Goal: a minimum direct gap of 0.437 eV for AlGa6SbAs6 (Cm), within 0.020 eV, by varying the pressure. All runs use PBEsol in GPAW. Each run must use one of the following settings: 0, 1, 2 and 4 GPa.

Starting at 0 GPa, the result is 0.289 eV.

Result of the first run, at the edge of the range: too low. The search therefore moves to the only side left and runs 2 GPa, obtaining 0.474 eV.

The target is bracketed by 0 GPa and 2 GPa. A run at 1 GPa, in between, gives 0.385 eV.

The results for 1 GPa and 2 GPa bracket 0.437 eV, and no setting lies between them. Both miss the tolerance. 2 GPa is the closer, at 0.474 eV. A straight line through the two results crosses the target at about 1.6 GPa.